The pressure at which the density of AlPb2BiO6 (Fm-3m) reaches 10.30 g/cm³, within 0.04 g/cm³, is sought here by calculations with PBEsol in VASP. The settings considered here are restricted to 0, 4, 8 and 12 GPa.

Starting at 0 GPa, the calculation gives 9.73 g/cm³. It is known that pressure raises the density. With the current value too low, the calculation was therefore repeated at 8 GPa, which yielded 10.19 g/cm³.

The change was in the correct direction but insufficient. A run further on, at 12 GPa, yields 10.40 g/cm³. No setting was found that meets the target. The results for 8 GPa and 12 GPa, which are adjacent, enclose 10.30 g/cm³, yet both lie outside the tolerance. The nearest value, 10.40 g/cm³, is obtained with 12 GPa, and a straight line between the two results reaches the target at roughly 10.1 GPa.